# Finding the share of Ca replaced by Cd that gives CaF2 (fluorite) its target Grüneisen parameter

This search fixes the share of Ca replaced by Cd for which CaF2 (fluorite) reaches a Grüneisen parameter of 2.026, give or take 0.010. Calculations: PBEsol, VASP. We can run the calculations only at 0, 25, 50, 75 and 100 %.

At 50 % the calculation returns 1.897.
Below target, direction unknown. Second run at 75 %: 1.964.
From the last two runs a straight line gives roughly 98 %. We take 100 % as the nearest setting. Result: 2.026.
This is within the tolerance, so the search stops here.